For Mg4ZnCdO6 (Pm), we search for the biaxial strain in the (001) plane that gives a mean nearest-neighbour distance of 2.1213 Å within 0.0010 Å. The calculations use PBEsol in the unnamed plane-wave code. Only the settings -1, -0.5, 0, +0.5 and +1 % are open to calculation.

At +1 %, the first run yields 2.1268 Å.

So far the result is too high, and stretching a crystal usually moves its atoms apart. The search therefore continues with 0 % and obtains 2.1163 Å.

The last two runs, joined by a straight line, point to about +0.48 %. At +0.5 %, the nearest available setting, the result is 2.1216 Å.

This lies within the tolerance of the target, so the search ends.

The following table summarises all of these runs in the sequence in which they are carried out.

| strain (%) | mean nearest-neighbour distance (Å) |
|---|---|
| 1 | 2.1268 |
| 0 | 2.1163 |
| 0.5 | 2.1216 |